## Adjusting strain along [010] under uniaxial stress to set the volume per atom of TiSi2O6 (C222)

For TiSi2O6 (C222), the strain along [010] under uniaxial stress giving a volume per atom of 15.538 Å³, within 0.007 Å³, was sought. The runs used r2SCAN in VASP. Runs were available for -2.4, -1.6, -0.8 and 0 %, and only for these.

Starting at -0.8 %, the calculation returned 15.578 Å³. The value so far was too high. Because stretching a crystal usually gives it more volume, the next run used -1.6 %, which gave 15.534 Å³. The result lay within the tolerance of the target, so no further runs were made. An interpolation between the runs placed exactly 15.538 Å³ near -1.527 %.